### The ionisation energy of sheets that contain selenium and the choice of a crystal

The question is which of 11 sheets that contain selenium has an ionisation energy of 6.046 eV, within 0.080 eV. The ionisation energy is calculated with LAK in VASP, one candidate at a time. All structures used here had previously been relaxed with rev-vdW-DF2. The table below lists the band gap of every candidate, taken from earlier calculations.

| candidate | form | band gap (eV) |
|---|---|---|
| SnSe | 4 layers | 1.2 |
| ZrSe2 | 2 layers | 0.8 |
| Sn2SeS | 2 layers | 1.1 |
| WSe2 | single layer | 1.8 |
| PtSn3Se8 | 2 layers | 1.3 |
| GeSe | 3 layers | 1.2 |
| Ge2SeS | 2 layers | 1.4 |
| B2SeC | 2 layers | 0.9 |
| PdSeO3 | 2 layers | 1.5 |
| CdPSe3 | 2 layers | 2.1 |
| Ge4TeSe3 | 2 layers | 0.8 |

Since earlier results for sheets that contain selenium mostly pair a larger band gap with a higher ionisation energy, the search is steered accordingly.

The first candidate is PdSeO3, with an ionisation energy of 5.459 eV. The result is too low, which points to a larger band gap. The next candidate is therefore WSe2, with a band gap of 1.8 eV, and it gives 5.206 eV. For WSe2, the result departs from the target despite the rule of thumb. The band gap is evidently not the only factor, and the search proceeds. Since the result is too low, CdPSe3 is taken next, with its larger band gap of 2.1 eV. It gives 6.078 eV. This crystal is therefore the one sought, found after three runs.